Our task is to find the strain along [001] under uniaxial stress that brings the uniaxial stress of PdPtSi2 (Pmc2_1) to -3.778 GPa, within 0.400 GPa. Each trial is a calculation with rev-vdW-DF2, run in CP2K 2026.2. The choice is restricted. Runs are possible at -2, -1, +1 and +2 %, and not at values in between.

A first calculation at +2 % gives 3.370 GPa. Here the result is too high. Since more stretching needs more tensile stress, we can tell where to look rather than guess. The next run uses -1 %, and it yields -1.856 GPa. A straight line through the last two runs reaches the target at about -2.1 %. The nearest available setting is -2 %, which gives -3.867 GPa. That value is near enough to the target, so we stop after three runs.